# Selecting one of the crystals of three elements by its mean nearest-neighbour distance

We search 11 crystals of three elements for a mean nearest-neighbour distance of 2.640 Å within 0.030 Å. The mean nearest-neighbour distance of each candidate is calculated separately with PBEsol in VASP 6.6.1.

The candidates and their known mean atomic masses are listed below.

| candidate | structure | mean atomic mass (u) |
|---|---|---|
| LaY3Se4 | Pm-3m | 90 |
| SrLa3Bi2 | Immm | 154 |
| HfRuTe | half-Heusler | 136 |
| Mn3In2Co3 | P-4m2 | 71 |
| Y3Ga4N7 | C2/m | 46 |
| SiSn2Pb | P2_1/m | 118 |
| AlIn3Ni2 | Cmmm | 81 |
| CaCdGe | P-62m | 75 |
| Cd3PbSe4 | Pm-3m | 108 |
| Li6MgCl8 | Fm-3m | 23 |
| KTlCl2 | P-3m1 | 79 |

We rely on a trend found in earlier results for crystals of three elements. A higher mean atomic mass there mostly comes with a larger mean nearest-neighbour distance. This trend informs which candidate to try.

Candidate 1 is CaCdGe. Its mean nearest-neighbour distance is 2.861 Å. The value lies above the target. The next choice is Y3Ga4N7, with a lower mean atomic mass of 46 u. It gives 2.113 Å. Drawing a straight line through the last two results gives a mean atomic mass near 66 u. Mn3In2Co3, with a mean atomic mass of 71 u, is the nearest candidate left and yields 2.654 Å. This crystal is the one that was sought. Its value matches the target of 2.640 Å within the tolerance.